**Selecting from crystals of space group P6_3/mmc by Young's modulus**

Problem: which of the 8 crystals of space group P6_3/mmc has a Young's modulus of 207.1 GPa, to within 8.0 GPa? The Young's modulus is calculated with MACE-MPA-0+D3(BJ) in MACE 0.3.16, one candidate at a time.

Earlier calculations give the mean nearest-neighbour distance of each candidate, listed below.

| candidate | mean nearest-neighbour distance (Å) |
|---|---|
| RbZnCl3 | 2.671 |
| YAlO3 | 1.936 |
| RbNiCl3 | 2.618 |
| InS | 2.532 |
| Cs3AgO | 3.038 |
| InSe | 2.660 |
| InTe | 2.814 |
| ScN | 2.135 |

In earlier results for crystals of space group P6_3/mmc, the mean nearest-neighbour distance and Young's modulus mostly move in opposite directions, a larger mean nearest-neighbour distance going with a lower Young's modulus. This shapes the choice.

1. The calculation for InSe, taken first, gives 36.9 GPa.
2. Too low, so YAlO3 is tried next, with its smaller mean nearest-neighbour distance of 1.936 Å. Result: 213.5 GPa.

That is close enough to the target, so this crystal is the answer.